Search among films that contain rhodium for a given density of states near the Fermi level

A crystal with a density of states near the Fermi level of 1.89 states/eV per atom (tolerance 0.06 states/eV per atom) is sought among 12 films that contain rhodium. Each candidate is calculated in turn, using PBE in the unnamed code.

Values of mean nearest-neighbour distance for the candidates are known from earlier calculations and are given in the following table.

```
candidate,crystal structure,film,mean nearest-neighbour distance (Å)
Pd5Rh(10-10),–,"14 Å, Rh at the surface",2.7024
Rh5Ir(100),–,"13 Å, Rh at the surface",2.6787
CoRh(10-10),R-3m,5.3 Å,2.4968
NiPdRh(0001),–,"14 Å, Ni at the surface",2.6106
CuPdRh(0001),–,"14 Å, Cu at the surface",2.6489
Co3Ag2Rh(11-20),–,"8 Å, Rh at the surface",2.5030
Li2Ga4PtRh(10-10),R-3m,5.0 Å,2.5671
Co4NiRh2(100),Imm2,3.9 Å,2.3937
Co2Rh3Ir(100),–,"13 Å, Co at the surface",2.5973
AlRh(110),CsCl type,4.2 Å,2.5577
Al5Cu3Rh2(010),Cm,4.1 Å,2.4712
PtRh(101),P4/mmm,11.3 Å,2.7316
```

Earlier results for films that contain rhodium show that those with a larger mean nearest-neighbour distance mostly have a higher density of states near the Fermi level. This trend, which holds for films that contain rhodium, was used to guide the choice.

The first candidate is AlRh(110). Its density of states near the Fermi level comes out as 0.58 states/eV per atom. Below target, hence a candidate with a larger mean nearest-neighbour distance: PtRh(101) (mean nearest-neighbour distance 2.7316 Å) gives 1.92 states/eV per atom. This matches the target within the tolerance, and the search ends with this crystal.